Finding the biaxial strain in the (0001) plane that gives Ta3Nb2C5 (R-3m) the density we want

We want the biaxial strain in the (0001) plane at which the density of Ta3Nb2C5 (R-3m) reaches 11.850 g/cm³, within 0.020 g/cm³, and we find it with PBEsol calculations in VASP 6.6.1. We can only run calculations at -1, -0.5, 0, +0.5 and +1 %, so those are the settings we have to work with.

At 0 %, our first calculation gives 11.926 g/cm³.

Right now we are too high. Here the physics helps: stretching a crystal usually lowers its density. That points us to +0.5 %, which gives 11.851 g/cm³. This one lands close enough to 11.850 g/cm³, inside the tolerance, and the search ends.